This section determines the pressure for which VZn3 (Cu3Au type) attains a maximum zone-centre phonon frequency without LO shift of 307.46 cm⁻¹, to within 1.00 cm⁻¹, using LDA calculations in SIESTA. Only the settings 0, 2, 4 and 8 GPa are available for the runs.

The search begins at 0 GPa, where the result is 300.12 cm⁻¹. With the first run at an extreme setting and its value too low, all remaining choices lay on one side. Of these, 2 GPa was taken next. Its result was 302.57 cm⁻¹.

The direction of the last step was right, but its size was not sufficient. At 8 GPa, further along, the calculation gives 326.09 cm⁻¹. The last two runs define a straight line that crosses the target at about 3.2 GPa. Of the available settings, 4 GPa is closest, and it yields 307.79 cm⁻¹. This is close enough to the target to end the search, which took four runs in total.